Finding a given volume per atom among crystals of space group Pmmn

Among 10 crystals of space group Pmmn, the aim is one with a volume per atom of 12.2 Å³, within 0.3 Å³. Candidates are calculated one after another with PBE in SIESTA 5.4.2. The mean atomic mass of each candidate is already known and is listed below.

| candidate | mean atomic mass (u) |
|---|---|
| Cu3Ge | 65.82 |
| AlAg | 67.43 |
| ScAlN2 | 24.99 |
| AlCu | 45.26 |
| AgAu3 | 174.69 |
| NiSi | 43.39 |
| V2O5 | 25.98 |
| ZrHfS4 | 66.33 |
| HfTiN2 | 63.59 |
| ZrHfO4 | 55.62 |

The choice of candidates rests on earlier results for crystals of space group Pmmn: those with a higher mean atomic mass mostly have a larger volume per atom. The first candidate is HfTiN2, with a volume per atom of 10.8 Å³. That is too low, so the next candidate has a higher mean atomic mass: AlAg, at 67.43 u. It gives 16.9 Å³. Too high. I moved to a lower mean atomic mass with Cu3Ge (65.82 u), which gives 12.9 Å³. After three runs, I have stopped the search with nothing found. The results and the search rule put the mean atomic mass of the wanted crystal between 63.59 u and 65.82 u, with 12.2 Å³ as the aim, but no candidate left untried lies in that interval. The closest was Cu3Ge, with 12.9 Å³.